Target: a Young's modulus of 535 GPa, within 10 GPa, among 13 crystals that contain niobium. Candidates are computed one by one using PET-OMat-S in UPET. Earlier calculations give the formation energy of each candidate:

| candidate | structure | formation energy (eV/atom) |
|---|---|---|
| NbCoNiIr | Pmmm | -0.34 |
| TaNb3Sb2As2 | Cm | -0.35 |
| TaNb2N3 | P-6m2 | -1.17 |
| ZrNbW2Si4 | Pm | -0.35 |
| Hf5NbC3 | P31m | -0.66 |
| Ta2NbP3 | P-6 | -0.35 |
| Nb2CrMoN2 | P4mm | -0.70 |
| Ti2Nb4C3 | P-3m1 | -0.55 |
| Nb2CrWN4 | Amm2 | -0.76 |
| TiNbAl3Ni3 | R3m | -0.43 |
| Ta6NbC7 | Immm | -0.63 |
| Hf2Nb4B5 | C2 | -0.52 |
| NbCrMo2N4 | P2/m | -0.58 |

Following earlier results for crystals that contain niobium, in which a higher formation energy mostly came with a lower Young's modulus, the choice is made accordingly. For Ta2NbP3, the first candidate, the result is 102 GPa. Since the value is too low, we pick TaNb2N3 with its lower formation energy (-1.17 eV/atom) and obtain 530 GPa. The target, 535 GPa, is met within tolerance, so the search ends with this crystal after two runs.